**Matching a wanted Young's modulus within crystals that contain magnesium**

There are 11 candidates, all crystals that contain magnesium. The goal is a Young's modulus of 270.55 GPa, with a tolerance of 7.00 GPa. Calculations use rigid-ion Morse in LAMMPS 22 Jul 2025, one crystal at a time.

The table lists the volume per atom for each candidate. The values come from earlier calculations.

```
candidate	volume per atom (Å³)
MgNiO2 (C2/m)	9.356
Sr3MgO4 (Pm-3m)	15.635
Mg3Al2O6 (R3m)	10.472
MgTi2CoO6 (R3)	10.584
Mg4SiGeO8 (I-4)	12.006
MgNiO2 (P-3m1)	9.357
MgZnO2 (Pmc2_1)	11.849
MgAl2O4 (Imma)	9.117
Mg2SnO4 (spinel)	11.598
MgZnGe4O10 (Amm2)	10.699
Mg2ZrO4 (Imma)	12.017
```

Earlier results cover crystals that contain magnesium. In these, the Young's modulus is mostly lower where the volume per atom is larger. The search uses this as a guide.

1. First up: MgTi2CoO6, with a calculated Young's modulus of 195.72 GPa.
2. That is too low. The next candidate has a smaller volume per atom: MgAl2O4, at 9.117 Å³. It gives 278.83 GPa.
3. Linear estimate for the volume per atom: about 9.263 Å³. Nearest remaining candidate: MgNiO2 (C2/m), at 9.356 Å³. Result: 270.00 GPa.

This is the crystal sought. The search ends.